This search asks which biaxial strain in the (0001) plane gives NiAs (NiAs type) a minimum optical phonon frequency of 116 cm⁻¹, within 2 cm⁻¹. The calculations are done with SevenNet-0 in SevenNet. Runs can be done at -2.4, -1.6, -0.8 and 0 %, but not at any setting in between or beyond.

A first calculation at 0 % yields 78 cm⁻¹.
Starting at one end of the range gave a value below what we want. From here the search can only go one way, so we try −0.8 %. The result is 92 cm⁻¹.
A linear estimate from the last two runs points to about −2.17 %. We use −2.4 %, the nearest setting we can run, and obtain 117 cm⁻¹.
This result is close enough, so no further runs are needed.